Problem: determine the biaxial strain in the (0001) plane that gives Ni3Ir3Si2Ge (P-6) a density of 12.76 g/cm³ ± 0.01 g/cm³. Method: PBE, as run in VASP. For this question, the available settings are -2.25, -1.5, -0.75 and 0 % only.

Starting at 0 %, the calculation gives 12.68 g/cm³.

The current value is too low, and stretching a crystal usually lowers its density. Accordingly, -1.5 % is chosen next. It gives 12.84 g/cm³.

A linear estimate gives about -0.75 %. The next run uses the nearest available setting, -0.75 %, and yields 12.76 g/cm³.

This agrees with the target of 12.76 g/cm³ to within the tolerance, which ends the search after three runs.

In order of execution, the runs described above are as follows.

\begin{tabular}{lr}
\hline
strain (\%) & density (g/cm³) \\
\hline
0 & 12.68 \\
-1.5 & 12.84 \\
-0.75 & 12.76 \\
\hline
\end{tabular}